ZrHfSe4 (P-4m2): pressure required for a target maximum zone-centre phonon frequency without LO shift

The question is at which pressure the maximum zone-centre phonon frequency without LO shift of ZrHfSe4 (P-4m2) reaches 233.8 cm⁻¹, within 0.4 cm⁻¹. Calculations with PBEsol in VASP 6.6.1 answer it. Calculations are available only at 0, 1, 2 and 3 GPa.

Starting at 0 GPa, the result is 231.1 cm⁻¹. The value from the first run, made at an extreme setting, lies below the target. With the search thus confined to one side, 2 GPa follows and gives 236.9 cm⁻¹. Drawn through the last two runs, a straight line meets the target at about 0.9 GPa. The next run is at 1 GPa, the nearest setting, and gives 234.1 cm⁻¹. With this value inside the tolerance, no further runs are needed.